We look for the pressure that brings the change in volume per atom of InTlSe2 (I4/mcm) to -8.0 %, with a tolerance of 0.4 %. Each run uses PBEsol in VASP. Only the settings 1.5, 3, 4.5 and 6 GPa are available for runs.

The first run, at 1.5 GPa, gives -4.4 %. The first value is too high, and the setting behind it already lies at the edge of the range. The remaining candidates all lie on one side, and 4.5 GPa comes next. It yields -10.7 %. From a linear estimate, the target lies at about 3.2 GPa. You run the nearest setting, 3 GPa, which gives -7.9 %. The value is within the tolerance, and the search ends after three runs.